This section describes how I searched 10 crystals of three elements for a degree of spin polarisation near the Fermi level of 10.29 % (within 2.00 %), computing the degree of spin polarisation near the Fermi level for each candidate in turn with RPBE in VASP. The crystal structures had been relaxed with PBEsol before these calculations.

The table below gives the known mean atomic mass for every candidate.

| candidate | structure | mean atomic mass (u) |
|---|---|---|
| LaFeNi4 | P-6m2 | 71.59 |
| MnFe2Co | P4mm | 56.39 |
| HfVS4 | P-4m2 | 59.61 |
| CrAlF5 | Immm | 24.85 |
| VSeO | Pmn2_1 | 48.64 |
| NbCrSe2 | P-6m2 | 75.71 |
| MnRh2Sn | Heusler | 94.87 |
| FeNi6Pt | P4/mmm | 75.39 |
| FeCo2Ni2 | C2/m | 58.22 |
| VSO | Pmn2_1 | 33.00 |

Earlier results for crystals of three elements show that those with a higher mean atomic mass mostly have a lower degree of spin polarisation near the Fermi level. I used this to guide the choice of the next candidate.

Starting with FeCo2Ni2, I obtain 70.51 %. Since the result exceeds the target, the next candidate has a higher mean atomic mass. I took MnRh2Sn (94.87 u) and obtained 11.40 %. This crystal is therefore the one I was looking for.